Search over biaxial strain in the (001) plane for a target volume per atom in ThPt2Si2 (P4/nmm)

Sought here is the biaxial strain in the (001) plane at which ThPt2Si2 (P4/nmm) attains a volume per atom of 17.61 Å³, within 0.02 Å³, as calculated with PBEsol in the unnamed code. Only the following settings are available for the runs: -3, -2, -1 and 0 %.

With the first setting, −1 %, the value is 17.44 Å³.

It is known that stretching a crystal usually gives it more volume. As the current value is too low, the next setting is 0 %, and it gives 17.60 Å³.

That is close enough to 17.61 Å³, so the search stops after two runs.